Finding the biaxial strain in the (001) plane that gives Sr2PdO3 (Immm) a chosen minimum direct gap

For Sr2PdO3 (Immm), which biaxial strain in the (001) plane gives a minimum direct gap of 0.500 eV? Within 0.020 eV is close enough. Calculations with r2SCAN in VASP 6.6.1 will tell. Runs are only possible at 0, +1.2, +2.4 and +3.6 %.

We start at 0 %. The result is 0.888 eV. Starting at an extreme setting gave a value that was too high. Only one direction is now open. The next run uses +2.4 % and returns 0.619 eV.

Fit a straight line to the last two points. It meets the target at about +3.5 %. So the next run is at +3.6 %, the nearest setting, and gives 0.492 eV. The result falls within the tolerance. No further runs are needed.

All of these runs are collected in the following table. They appear in the order they were carried out.

```
strain (%)  minimum direct gap (eV)
0                             0.888
2.4                           0.619
3.6                           0.492
```